Identifying a crystal with a specified density among crystals that contain fluorine

We sought the crystal among 17 crystals that contain fluorine whose density is 4.28 g/cm³, within 0.10 g/cm³. The density was calculated for one candidate at a time with PBE in VASP. The candidates and their known mean atomic mass are listed below.

| candidate | mean atomic mass (u) |
|---|---|
| AlGaFeF9 (P3m1) | 27.0 |
| KNaZn2F6 (Fm-3m) | 30.7 |
| CaF2 (Pmc2_1) | 26.0 |
| Ba2Sn2N3F3 (Cm) | 61.1 |
| ZnCdF4 (I4_1/a) | 42.3 |
| CsPbCl2F (Cmmm) | 86.0 |
| Fe2OF3 (Cmcm) | 30.8 |
| AlF3 (Cmcm) | 21.0 |
| NiF2 (P4_2/mnm) | 32.2 |
| Cs2ClF (R-3m) | 80.1 |
| Na2ScTe2F (Cmmm) | 60.9 |
| K2VTlF6 (Fm-3m) | 44.8 |
| Zn3Ge3Sb4F4 (Imm2) | 69.8 |
| CsPbF3 (cubic perovskite) | 79.4 |
| ZnPtF6 (R-3) | 46.8 |
| KMgCO3F (P-6m2) | 20.3 |
| KMgF3 (cubic perovskite) | 24.1 |

In earlier results for crystals that contain fluorine, crystals whose mean atomic mass is higher mostly have a higher density. We rely on this trend when selecting candidates.

We started with CsPbF3, which gave 5.60 g/cm³.

The value was too high. The next candidate, ZnPtF6, has a lower mean atomic mass of 46.8 u, and it gave 5.86 g/cm³.

With ZnPtF6, the result moved away from the target. This shows that the mean atomic mass is not the whole story. With the result above the target, we turned to KMgCO3F, whose mean atomic mass of 20.3 u is lower. It yielded 2.61 g/cm³.

A straight line through the last two results puts the target at a mean atomic mass of about 33.9 u. Of the remaining candidates, NiF2 comes nearest, at 32.2 u, and it gave 4.67 g/cm³.

A linear estimate based on the last two results points to a mean atomic mass of about 29.9 u. The next candidate was therefore KNaZn2F6, at 30.7 u, which gave 3.71 g/cm³.

With the result below the target, we turned to Fe2OF3, whose mean atomic mass of 30.8 u is higher. It yielded 4.23 g/cm³.

It is therefore the crystal that was looked for. The search required six runs.